# A search among crystals of the CsCl type for a given density: progress report

Using SCAN in GPAW 26.7.0, we calculate the density of 13 crystals of the CsCl type one at a time until we find one at 9.135 g/cm³, within 0.300 g/cm³. The following table lists the mean atomic mass of each candidate, known before the search.

```
candidate  mean atomic mass (u)
BePd                      57.72
GaCo                      64.33
CdAg                     110.14
FeNi                      57.27
InIr                     153.52
TiRh                      75.39
CaIn                      77.45
ZnAu                     131.18
YRh                       95.91
TiRu                      74.47
ScRu                      73.01
PtBi                     202.03
FePd                      81.13
```

Earlier results for crystals of the CsCl type show that those with a higher mean atomic mass mostly have a higher density. We use this to guide the choice of candidates. Our first calculation was for FeNi. Its density is 8.344 g/cm³. That is too low, so the next candidate should have a higher mean atomic mass. We chose GaCo, whose mean atomic mass is 64.33 u, and it gives 9.343 g/cm³. This crystal meets the target within the tolerance, so no further candidates were needed after two runs.